Tuning the mean nearest-neighbour distance of TaB2 (P6/mmm) through the pressure

We want to find the pressure at which the mean nearest-neighbour distance of TaB2 (P6/mmm) reaches 1.982 Å, within 0.001 Å. To answer this, we run PBEsol calculations in VASP. The settings open to us are limited to 0, 3, 6 and 9 GPa, so only these can be considered.

At 0 GPa, the first calculation yields 1.997 Å.

The result is too high. Physics helps with the next choice here: pressure usually brings the atoms closer together. Following this, we move to 6 GPa, which gives 1.985 Å.

The direction was right, but the target is not yet reached. Going on to 9 GPa, we obtain 1.980 Å.

At this point the search stops. The results for 6 GPa and 9 GPa, two adjacent settings, enclose the target of 1.982 Å, but neither is within the tolerance, and no setting lies between them. Of the two, 9 GPa comes closest with 1.980 Å. Interpolating linearly, one would expect the target near 7.8 GPa.